We have 11 crystals of three elements. We look for one with a Debye temperature of 177.2 K, within 20.0 K. Each candidate is calculated separately with MACE-MPA-0, using MACE.

Start with what is known. Earlier calculations give the following mean nearest-neighbour distances for the candidates.

| candidate | structure | mean nearest-neighbour distance (Å) |
|---|---|---|
| HfNiSi2 | P4/mmm | 2.6754 |
| TiFe3B4 | Pm | 1.9667 |
| HfTa3C4 | C2/m | 2.2391 |
| MnCrS2 | Imm2 | 2.4920 |
| Al2CoNi | P2/m | 2.4836 |
| ScTaO4 | I4_1md | 2.0027 |
| Al3CoAg | P3m1 | 2.4815 |
| Yb4SO3 | Pm-3m | 2.5088 |
| Th2AlAu3 | P-6m2 | 2.9096 |
| CoCu2Pt | P4mm | 2.5653 |
| LaTlSe2 | R-3m | 3.1294 |

To choose, we look at earlier results for crystals of three elements. There, a lower Debye temperature mostly goes with a larger mean nearest-neighbour distance. We start with CoCu2Pt. The result is 344.3 K. The value exceeds the target. Next is Th2AlAu3, with a larger mean nearest-neighbour distance, namely 2.9096 Å. The calculation gives 190.9 K. The search ends here, since this crystal is the one we looked for.